The goal is to find which of 11 crystals of space group P6_3mc has a band gap of 1.7 eV, within 0.1 eV. The band gap is calculated with PBE in VASP, one candidate at a time.

For all candidates, the mean atomic mass is already available. The following table lists it.

| candidate | mean atomic mass (u) |
|---|---|
| NaFeN | 30.95 |
| MgZn2O3 | 33.84 |
| HfSiC2 | 57.65 |
| K6ZnSe4 | 55.99 |
| TiSiO4 | 23.32 |
| Ga3As2P | 65.00 |
| GaIn3N4 | 58.78 |
| Mg2SiO4 | 20.10 |
| CdHSCl | 45.23 |
| IrBC | 71.68 |
| TiSi2C3 | 23.34 |

Among crystals of space group P6_3mc, a higher mean atomic mass mostly goes with a smaller band gap. This is known from earlier results. It helps us choose the next candidate.

The first crystal to be calculated is CdHSCl. It gives 2.5 eV.

This result is too high. So the next candidate should have a higher mean atomic mass. I chose HfSiC2, with a mean atomic mass of 57.65 u. It gives 1.1 eV.

Following a linear estimate, the target should lie at a mean atomic mass of about 52.33 u. No remaining crystal is closer to this than K6ZnSe4, at 55.99 u. Its result is 1.7 eV.

The target of 1.7 eV is met within the tolerance. The search over crystals took three runs.